This protocol describes a search through 13 crystals that contain boron for an elastic constant C11 of 252.64 GPa, within 20.00 GPa. The candidates are calculated one by one with VASP at the rev-vdW-DF2 level. The table below lists the formation energy of each candidate, known from earlier calculations.

\begin{tabular}{lr}
\hline
candidate & formation energy (eV/atom) \\
\hline
B3PN2 (R32) & -0.67 \\
GaBAsN (P-6m2) & 0.15 \\
B2PN (P-6m2) & 0.11 \\
BSb (P-6m2) & 0.88 \\
BAs (P-6m2) & 0.42 \\
B4PN3 (P-6m2) & -0.31 \\
GaBP2 (P-6m2) & 0.46 \\
B3AsN2 (R32) & -0.54 \\
BN (zinc blende) & -1.37 \\
BN (P-6m2) & -1.37 \\
BP (P-6m2) & -0.02 \\
B2SbN3 (P6\_3/mcm) & -0.40 \\
BSbN2 (P-3m1) & 0.39 \\
\hline
\end{tabular}

Among crystals that contain boron, a higher formation energy mostly goes with a lower elastic constant C11, as earlier results show. We use this to choose which candidate to calculate.

We begin with BAs. Result: 335.96 GPa. The value exceeds the target. A candidate with a higher formation energy is BSb (0.88 eV/atom), and its result is 250.10 GPa. The search is complete: this is the crystal we were after, found after two runs.